The biaxial strain in the (001) plane that gives AlInCu2S4 (I-4) a chosen mean nearest-neighbour distance

For AlInCu2S4 (I-4), the mean nearest-neighbour distance depends on biaxial strain in the (001) plane. The aim is a value of 2.303 Å, within 0.001 Å. The calculations are done with PBE+D3(BJ) in SIESTA. The settings at which a calculation may be performed are restricted to -2, -1, 0, +1 and +2 %.

At 0 %, the first run yields 2.311 Å.

So far the result was too high. It is known that stretching a crystal usually moves its atoms apart. That pointed to -2 % as the next setting. The run gave 2.303 Å.

The value is close enough to the target. No further runs are needed.